## Selecting from crystals of space group Cm by formation energy

Using PBE in Quantum ESPRESSO, candidates from 14 crystals of space group Cm are calculated one after another until one has a formation energy of −0.551 eV/atom, within 0.100 eV/atom.

Known mean atomic masses of the candidates:

<table>
<tr><th>candidate</th><th>mean atomic mass (u)</th></tr>
<tr><td>AlGa2SbAs2</td><td>73.01</td></tr>
<tr><td>YAl2InAs4N8</td><td>41.84</td></tr>
<tr><td>Mg2TiSiO6</td><td>22.06</td></tr>
<tr><td>In5Sb2As2P</td><td>99.84</td></tr>
<tr><td>Hg5Te3Se2</td><td>154.37</td></tr>
<tr><td>ZnIn4SiN6</td><td>53.07</td></tr>
<tr><td>ScZn2Al3O8</td><td>27.48</td></tr>
<tr><td>ZrHfTi2O8</td><td>41.12</td></tr>
<tr><td>Zn2Ga3InO8</td><td>41.62</td></tr>
<tr><td>Al5GaAs3P3</td><td>43.53</td></tr>
<tr><td>VGaSb4S10</td><td>58.02</td></tr>
<tr><td>AlGa2InAs4</td><td>72.62</td></tr>
<tr><td>YAlGaN3</td><td>37.94</td></tr>
<tr><td>GeSn2C</td><td>80.52</td></tr>
</table>

Guide for crystals of space group Cm, from earlier results: a higher mean atomic mass mostly comes with a higher formation energy.

1. The first candidate is YAlGaN3. Its formation energy comes out at −1.091 eV/atom.
2. The result falls short, so the search moves to a higher mean atomic mass: ZnIn4SiN6 (53.07 u) yields −0.148 eV/atom.
3. A linear estimate gives a mean atomic mass of about 46.60 u. The closest remaining candidate is Al5GaAs3P3, at 43.53 u, with −0.526 eV/atom.

With this result the search is complete: this crystal meets −0.551 eV/atom.